Goal: a band gap of 4.33 eV ± 0.02 eV for BN (P-6m2), by varying the biaxial strain in the (0001) plane. Calculations: rev-vdW-DF2, Quantum ESPRESSO 7.5. Runs can be made at -3, -1.5, 0, +1.5 and +3 % only.

The first run, at +1.5 %, gives 4.24 eV. This is too low. To find the direction, a second run at -1.5 % gives 4.42 eV. The last two runs, joined by a straight line, point to about 0.0 %. At 0 %, the closest available, the result is 4.33 eV. This matches 4.33 eV within the tolerance. The search ends after three runs.